The task is to find the biaxial strain in the (001) plane at which Zr2BrN2Cl (Pmm2) has a band gap of 1.79 eV, within 0.02 eV. The calculations are carried out with PBE+D3(BJ) in GPAW 26.7.0. Calculations can only be run at the following settings: -0.8, 0, +0.8 and +1.6 %.

A first run at 0 % yields 1.84 eV. The result is above the target. To find which way to go, we make a second run at -0.8 %, which gives 1.91 eV. A linear estimate from the last two runs puts the target at about +0.57 %. The nearest setting we can use is +0.8 %, giving 1.76 eV. The search ends without a match. Settings 0 % and +0.8 % are neighbours and their results lie on either side of 1.79 eV, but both miss the tolerance. Of the two, +0.8 % comes closest with 1.76 eV. Joining the two results with a straight line gives an estimate of about +0.50 % for the target.

For reference, all of the runs are collected in the following table in the order they were made.

| strain (%) | band gap (eV) |
|---|---|
| 0 | 1.84 |
| -0.8 | 1.91 |
| 0.8 | 1.76 |